## Searching over the biaxial strain in the (0001) plane for a wanted in-plane stress of MoS2 (P6_3/mmc)

We vary the biaxial strain in the (0001) plane for MoS2 (P6_3/mmc). The goal is an in-plane stress of 8.1 GPa, within 0.9 GPa. The calculations use PBE+D3(BJ) in VASP 6.6.1. Settings in between cannot be run. The allowed settings are -3, -1.5, +1.5 and +3 %.

The first setting tried is -1.5 %. It yields -4.5 GPa. Our value is too low. It is known that more stretching needs more tensile stress. This points to +3 % as the next setting. With +3 %, the value is 7.7 GPa. This value is close enough to the target. No further runs are needed.